At which pressure does the density of TiNb4VN6 (Pmm2) reach 7.58 g/cm³, within 0.01 g/cm³? Calculations with r2SCAN in VASP answer this. The choice is limited to 0, 4, 8 and 12 GPa, since these are the only settings at which runs can be made.

A first run is made at 0 GPa. It gives 7.49 g/cm³.

Here the value is too low, and pressure raises the density. This points to 8 GPa as the next setting, which yields 7.67 g/cm³.

A straight line through the last two runs reaches the target at about 4.0 GPa. The nearest available setting is 4 GPa, which gives 7.58 g/cm³.

This is close enough to the target to fall within the tolerance, and the search finishes with three runs.

The table below lists every run described above, in the order in which it was made.

```json
[
  {"pressure (GPa)": 0, "density (g/cm³)": 7.49},
  {"pressure (GPa)": 8, "density (g/cm³)": 7.67},
  {"pressure (GPa)": 4, "density (g/cm³)": 7.58}
]
```